Finding the strain along [010] under uniaxial stress that gives Ta2SN (Amm2) a target uniaxial stress

For Ta2SN (Amm2), we look for the strain along [010] under uniaxial stress giving a uniaxial stress of −5.0 GPa, accepting results within 0.5 GPa. The calculations use PBEsol in VASP 6.6.1. The permitted settings are fixed at -2.4, -1.2, +1.2 and +2.4 %, and no other values can be requested.

A first calculation at −1.2 % returns −2.7 GPa. Because more stretching needs more tensile stress and the current value is too high, the workflow selects −2.4 % as the next setting. It returns −5.2 GPa. This meets the target of −5.0 GPa within the tolerance, which concludes the search. By interpolation, the setting giving exactly −5.0 GPa is about −2.30 %.